**Tuning the transverse strain of PbTe (rock salt) through the strain along [001] under uniaxial stress**

For PbTe (rock salt), the goal is a transverse strain of 0.11 % within 0.01 %, and optB88-vdW calculations in CP2K 2026.2 are used to find the strain along [001] under uniaxial stress that achieves it. Only the settings -2, -1, +1 and +2 % were available for the calculations, and any answer must be drawn from them.

Starting at +1 %, the calculation returns −0.06 %. The value so far was too low. Because a crystal that is stretched in one direction usually shrinks across it, the next run used −1 %, which gave 0.05 %.

Drawing a straight line through the last two results places the target near −2.1 %. The run at −2 %, the nearest possible setting, gives 0.11 %. This meets the target of 0.11 % within the tolerance, and the search stops.